My question here is simple: what share of Zr replaced by Ti brings the density of states near the Fermi level of ZrH2 (I4/mmm) to 0.367 states/eV per atom, give or take 0.001 states/eV per atom? To find out, I ran PBEsol calculations in Quantum ESPRESSO. The settings available to me were limited to 0, 25, 50, 75 and 100 %.

I began with 75 %, which gives 0.369 states/eV per atom. Since the value is too high and one run cannot show the direction, I added a run at 100 %. It gives 0.387 states/eV per atom. Since that went the wrong way, I switched to 25 % on the other side, which gives 0.288 states/eV per atom. 25 % and 75 % lie on either side of the target, so 50 % is the natural next step. It gives 0.367 states/eV per atom. This is within the tolerance, so the search is over.